My aim was to find the biaxial strain in the (001) plane for which the density of Mg4Te3S (Cm) comes to 3.49 g/cm³ with an accuracy of 0.01 g/cm³. I did this with r2SCAN in the unnamed code. The settings available to me were -1.5, -0.75, 0, +0.75 and +1.5 %, and no others.

My first run, at 0 %, gave 3.47 g/cm³. Because stretching a crystal usually lowers its density, and my value was too low, I tried -0.75 % next and obtained 3.49 g/cm³. That is close enough to the target of 3.49 g/cm³, and the search ended after two runs.